Question: at which strain along [110] under uniaxial stress does the density of CuPt7 (Fm-3m) reach 20.293 g/cm³, within 0.005 g/cm³? We answer this with PET-OMAD-S calculations in UPET 0.3.1. Runs can be done at -1, -0.5, 0, +0.5 and +1 % and nowhere else. Any answer has to come from one of these settings.

At 0 %, the first calculation gives 20.332 g/cm³.

The last result is too high. The relevant physics is that stretching a crystal usually lowers its density. +1 % lies on the side this suggests. Its result is 20.284 g/cm³.

The runs at 0 % and +1 % lie on either side of the target. A run at +0.5 %, between them, gives 20.307 g/cm³.

+0.5 % and +1 % are neighbours among the available settings. Their results bracket the target of 20.293 g/cm³. Neither result is close enough. The better of the two is +1 %, which gives 20.284 g/cm³. On a straight line between them, the target would sit at about +0.80 %.